**Screening crystals that contain beryllium for a target density**

Which of 11 crystals that contain beryllium has a density of 3.93 g/cm³, to within 0.10 g/cm³? Each candidate is calculated in turn with PBE in Quantum ESPRESSO.

The table below gives the known mean atomic mass of every candidate.

```
candidate            mean atomic mass (u)
KBe2BO3F2 (R32)                      17.1
BeGeAsP (R3m)                        46.9
BeCu4O6 (R-3m)                       32.7
BeSe (P4_2/mnm)                      44.0
BeAu (CsCl type)                    103.0
BeO (wurtzite)                       12.5
Be2Cu (cubic Laves)                  27.2
BeCdTeSe (Pmm2)                      82.0
BeCdO2 (P3m1)                        38.4
TiBe2GeO6 (R3)                       23.5
Li2Be2GeS (P4mm)                     22.8
```

Among crystals that contain beryllium, a higher mean atomic mass has mostly gone with a higher density in earlier results. The search uses this to pick the next candidate.

First, BeO is calculated: 2.96 g/cm³.

Since this lies below the target, the next candidate is Li2Be2GeS, with a higher mean atomic mass of 22.8 u. It gives 2.71 g/cm³.

Contrary to the rule of thumb, Li2Be2GeS takes the value further from the target. Evidently the mean atomic mass is not the only factor. As the result is too low, the search moves to a higher mean atomic mass, choosing BeCdO2 (38.4 u). This gives 5.60 g/cm³.

A straight line through the last two results puts the target at a mean atomic mass of about 29.4 u. Of the candidates left, Be2Cu comes nearest (27.2 u), and it gives 5.03 g/cm³.

Too high, so TiBe2GeO6 is chosen next for its lower mean atomic mass of 23.5 u. Its result is 3.91 g/cm³.

This crystal is therefore the one that was looked for, and no further candidates need checking.